Transverse strain of HfTi2NbO8 (Cmm2) as a function of strain along [100] under uniaxial stress

At which strain along [100] under uniaxial stress does HfTi2NbO8 (Cmm2) attain a transverse strain of 0.19 %, to within 0.03 %? This was determined from PBEsol calculations performed with VASP 6.6.1. Calculations are available only at the following settings: -2, -1, +1 and +2 %.

The search started at +2 % with a result of −0.29 %. It is known that a crystal that is stretched in one direction usually shrinks across it. As the value so far was too low, the search moved to +1 %, where the result was −0.15 %. Drawing a straight line through the two most recent runs gives an estimate of about −1.4 %. The nearest setting available is −1 %, which yields 0.17 %. This agrees with the target of 0.19 % within the tolerance, and the search ends after three runs.